Search over thickness of a film with (11-20) faces for a chosen mean nearest-neighbour distance of MgS (wurtzite)

I want the thickness of a film with (11-20) faces that brings the mean nearest-neighbour distance of MgS (wurtzite) to 2.417 Å, within 0.002 Å, and I find it through HSE06 calculations in VASP 6.6.1. The workflow only runs at a fixed set of settings, so I can choose among 6, 10.1, 14.1 and 18.1 Å and no other values.

The first run, at 6 Å, gives 2.384 Å.

Run one was made at the extreme setting and fell short of the target. With the remaining settings all on one side, 14.1 Å came next. Its result was 2.410 Å.

Moving the same way again, I run at 18.1 Å, since the last step did not go far enough. The result is 2.418 Å.

With that, the target is met and no further runs are needed.